### The pressure required for a given lattice parameter a of ZnSbAsO (P4/nmm)

This entry determines the pressure at which ZnSbAsO (P4/nmm) attains a lattice parameter a of 3.925 Å, within a tolerance of 0.009 Å. The calculations use SevenNet-0 and were run in SevenNet. The available settings are restricted to 0, 3, 6 and 12 GPa, and no intermediate values can be computed.

At 3 GPa, the starting point, the result is 3.875 Å. At this stage the result is too low. It is known that pressure usually shortens the lattice parameters, and the search therefore moves to 0 GPa, where the value is 3.920 Å. The deviation from the target is within the tolerance, and the search ends here.